Which biaxial strain in the (0001) plane gives InCuO2 (R-3m) a maximum zone-centre phonon frequency without LO shift of 618.0 cm⁻¹? The tolerance is 0.4 cm⁻¹. Runs with PBE in the unnamed code settle this. Each run must use one of the settings 0, +0.75, +1.5 and +2.25 %.

At 0 % the result is 626.2 cm⁻¹.

The opening run used the extreme setting at one end. Its value lay above the target. The remaining candidates all lie on one side of it. Of these, +0.75 % comes next. It yields 623.5 cm⁻¹.

The last two runs define a straight line. It meets the target at about +2.28 %. At +2.25 %, the nearest setting, the value is 618.0 cm⁻¹.

This is close enough to the target. No further runs are needed.

The following table records each run described above, from first to last.

<table>
<tr><th>strain (%)</th><th>max. phonon at Γ, no LO shift (cm⁻¹)</th></tr>
<tr><td>0</td><td>626.2</td></tr>
<tr><td>0.75</td><td>623.5</td></tr>
<tr><td>2.25</td><td>618.0</td></tr>
</table>